Among 10 oxygen-doped crystals, we seek one whose change in volume per atom is 0.53 %, to within 0.07 %. Runs in the unnamed plane-wave code with PBE give the change in volume per atom candidate by candidate.

Each candidate already has a calculated distance to the site's neighbours. The values are these:

| candidate | crystal structure | defect | mean distance to neighbours (Å) |
|---|---|---|---|
| SnC | P3m1 | O-doped, cell of 24 atoms | 1.4535 |
| Zr2Hf2NbN5 | R3m | O-doped, cell of 40 atoms | 2.3728 |
| GaN | zinc blende | O-doped, cell of 32 atoms | 2.0561 |
| Ta2NbN3 | P-6 | O-doped, cell of 36 atoms | 2.1891 |
| YSc2N3 | Cmcm | O-doped, cell of 24 atoms | 2.3588 |
| Hf5C3N2 | R-3m | O-doped, cell of 30 atoms | 2.3939 |
| HfNb3C2N2 | P-6m2 | O-doped, cell of 32 atoms | 2.3011 |
| Y2ScAlN4 | R-3m | O-doped, cell of 32 atoms | 2.3564 |
| InN | wurtzite | O-doped, cell of 36 atoms | 2.2595 |
| AlGa2PN2 | P3m1 | O-doped, cell of 36 atoms | 2.1071 |

In oxygen-doped crystals, a larger distance to the site's neighbours usually comes with a smaller change in volume per atom, according to earlier results. The search relies on this.

The search begins with O-doped YSc2N3, whose change in volume per atom is -0.46 %.

The value is too low. Next comes O-doped GaN, with a smaller distance to the site's neighbours of 2.0561 Å, and it gives 1.42 %.

From a straight line through the last two points, the target falls at a distance to the site's neighbours of about 2.1994 Å. We take O-doped Ta2NbN3 (2.1891 Å), the nearest one left, and get 0.20 %.

The linear estimate from the last two results is a distance to the site's neighbours of about 2.1531 Å. The nearest remaining candidate is O-doped AlGa2PN2, at 2.1071 Å, which gives 1.29 %.

No candidate is left to try in the range that matters. The rule guiding the search, together with the results so far, puts the distance to the site's neighbours of the wanted crystal between 2.1071 Å and 2.1891 Å. The closest value so far is 0.20 %, for O-doped Ta2NbN3. The search ends here.